A crystal is sought among 13 crystals that contain phosphorus whose transverse speed of sound lies within 0.10 km/s of 5.60 km/s. The candidates are calculated in turn with PBEsol, run in VASP.

The table below gives the mean nearest-neighbour distance of every candidate, taken from earlier calculations.

<table>
<tr><th>candidate</th><th>structure</th><th>mean nearest-neighbour distance (Å)</th></tr>
<tr><td>Ga4AsPN2</td><td>P-42m</td><td>2.1168</td></tr>
<tr><td>GaInBP3</td><td>P3m1</td><td>2.1956</td></tr>
<tr><td>AlB3P4</td><td>P3m1</td><td>2.0128</td></tr>
<tr><td>Al6Sb2As3P</td><td>C2</td><td>2.4741</td></tr>
<tr><td>CdGeP2</td><td>I-42d</td><td>2.3871</td></tr>
<tr><td>AlB2AsP2</td><td>I-4m2</td><td>2.0817</td></tr>
<tr><td>ScGaAsP</td><td>P3m1</td><td>2.4330</td></tr>
<tr><td>Y4AsPSe3</td><td>P-6m2</td><td>2.7885</td></tr>
<tr><td>MgSiP2</td><td>I-42d</td><td>2.3218</td></tr>
<tr><td>YP</td><td>rock salt</td><td>2.8016</td></tr>
<tr><td>Al4GaInP6</td><td>C222</td><td>2.3785</td></tr>
<tr><td>Al5As4P</td><td>I-4</td><td>2.4174</td></tr>
<tr><td>ZnBeGe2As2P2</td><td>C2</td><td>2.2614</td></tr>
</table>

For crystals that contain phosphorus, earlier results suggest that a larger mean nearest-neighbour distance usually comes with a lower transverse speed of sound, so the choice follows that trend.

1. The calculation for Ga4AsPN2, the first candidate, gives a transverse speed of sound of 3.30 km/s.
2. The result is below the target. The next candidate should have a smaller mean nearest-neighbour distance, and AlB3P4 (mean nearest-neighbour distance 2.0128 Å) gives 5.61 km/s.

Since this value is within the tolerance of the target, the crystal is the one sought, found after two runs.